The question is at which biaxial strain in the (100) plane the volume per atom of Ti8N5 (P-4m2) reaches 11.48 Å³, within 0.03 Å³. Calculations with PET-MAD-S 1.6 in UPET are used to answer it. The accessible settings are limited to -1.5, -0.75, 0, +0.75 and +1.5 %.

The initial run is made at 0 % and gives 11.53 Å³. Because stretching a crystal usually gives it more volume, the search can respond to a value that is too high in a definite way. It continues with -1.5 %. That run gives 11.28 Å³. The target is enclosed by the runs at -1.5 % and 0 %. The setting -0.75 % lies between these and is tried next. It yields 11.40 Å³. No available setting meets the target of 11.48 Å³. The results for -0.75 % and 0 % lie on either side of it. 0 % comes closest, at 11.53 Å³. Linear interpolation places the target near -0.29 %.

For reference, the runs are listed below. The order follows the sequence of the calculations.

```
strain (%)  volume per atom (Å³)
0                          11.53
-1.5                       11.28
-0.75                      11.40
```